### Matching a target density within a set of crystals that contain oxygen

We searched 12 crystals that contain oxygen for a density of 5.795 g/cm³ (within 0.200 g/cm³). The density of each candidate was computed in turn with MACE-MPA-0 in MACE 0.3.16. The mean atomic mass is already known for every candidate and is listed below.

```
candidate,structure,mean atomic mass (u)
Zr3SnO8,I-42m,43
Hf4Cu3SnO12,Im-3,61
HfTi2O6,C2,41
KYMo2O6,P-6m2,42
CeSnO4,P4/nmm,54
LaScO3,I4/mcm,46
La3NbO7,Cmcm,57
Hf2SiGeO8,Pmmm,49
La2MnAlO6,C2/m,46
Ca5CdO6,Cm,34
MgZn4CdO6,Cm,41
Ti8BiO7,Cmmm,44
```

We are guided by earlier results for crystals that contain oxygen, in which a higher mean atomic mass mostly came with a higher density.

We begin with CeSnO4, whose density comes out at 7.184 g/cm³. To bring the result down, we pick a crystal with a lower mean atomic mass, namely LaScO3 (46 u), and obtain 5.750 g/cm³. This meets the target of 5.795 g/cm³ within the tolerance, so the search ends with this crystal.